### Adjustment of pressure for a prescribed band gap of SiS2 (P3_221)

Calculations with HISS in the unnamed code were used to determine the pressure at which the band gap of SiS2 (P3_221) reaches 3.93 eV, within 0.02 eV. No settings other than 0, 1.5, 3 and 4.5 GPa were considered in the calculations.

At 0 GPa, the first run yields 4.07 eV. The extreme setting used first gave too high a value. Consequently, only the settings on one side were left to be tried, and the run with 3 GPa followed, yielding 3.82 eV.

By a linear estimate from the last two runs, the target lies at about 1.7 GPa. The run is made at the nearest available setting, 1.5 GPa, and gives 3.94 eV. The deviation from the target is within the tolerance. The search was therefore closed.